## A target bulk modulus among crystals that contain cadmium

Calculations with PET-OMat-S in UPET search 8 crystals that contain cadmium for a bulk modulus of 94 GPa, within 1 GPa. One candidate is calculated at a time. The table lists the candidates with their mean nearest-neighbour distance. The values come from earlier calculations.

\begin{tabular}{lr}
\hline
candidate & mean nearest-neighbour distance (Å) \\
\hline
Zn3CdSe2S2 (Fmm2) & 2.428 \\
Cd6TeS5 (P3m1) & 2.591 \\
MgCd2SeS2 (P3m1) & 2.559 \\
Cd6Te2SeS3 (Cm) & 2.645 \\
Mg7CdTe2S6 (P3m1) & 2.512 \\
CdAg2SnSe4 (Ama2) & 2.610 \\
MgZn3CdS5 (R3m) & 2.388 \\
CaZn2CdO4 (Amm2) & 2.057 \\
\hline
\end{tabular}

In crystals that contain cadmium, the mean nearest-neighbour distance and the bulk modulus mostly move in opposite directions, as earlier results show. Those with a larger mean nearest-neighbour distance thus tend to have a lower bulk modulus. This guided the search.

The first calculation, for Cd6TeS5, gives 49 GPa.

This lies below the target. A smaller mean nearest-neighbour distance is needed. CaZn2CdO4 has 2.057 Å and gives 94 GPa.

The crystal meets the condition. The search took two runs.